At which share of S replaced by Te does the lattice parameter c of Cd3SeS2 (Cm) equal 10.46 Å, within 0.04 Å? Calculations with PBE in the unnamed plane-wave code settle it. Settings are fixed in advance. They are 0, 25, 50, 75 and 100 %, and runs are possible at these only.

The opening run uses 25 %. It yields 10.31 Å.

The value is too low. With only one run, the right direction is unclear. The second run, at 50 %, gives 10.49 Å.

That is close enough to 10.46 Å. No further runs are needed.

Between the runs, interpolation places exactly 10.46 Å at roughly 45.8 %.